### Share of Ge replaced by Si and the mean nearest-neighbour distance of ZrGe2 (Cmcm): locating a target value

Find the share of Ge replaced by Si for which the mean nearest-neighbour distance of ZrGe2 (Cmcm) equals 2.67 Å, within 0.01 Å. The calculations use PBEsol and run in VASP 6.6.1. Calculations are available only at 0, 25, 62.5, 75 and 100 %.

At 100 %, the first calculation gives 2.57 Å.

Since the first run sits at the end of the range and gives a value that is too low, only one direction is open. We try 62.5 %. This gives 2.59 Å.

The last step went the right way, but not far enough. So the next run is at 25 %, further on. It gives 2.64 Å.

By a linear estimate, the target is reached at about 3 %. We take 0 %, the nearest setting. The run gives 2.67 Å.

This value is close enough to the target of 2.67 Å. The search stops here.